We searched for the share of In replaced by Al that brought the density of InN (zinc blende) to 4.4 g/cm³, within 0.2 g/cm³, using r2SCAN calculations performed with the unnamed code. The grid of settings comprised 0, 25, 50, 75 and 100 % only.

The first run, at 25 %, gave 6.3 g/cm³. Since the value was above the target and one run gave no indication of direction, a second calculation was performed at 50 %, yielding 5.5 g/cm³. A linear estimate from the last two runs placed the target near 84 %, so the next run was made at 75 %, the closest available setting. It gave 4.5 g/cm³. With this result inside the tolerance, the search ended.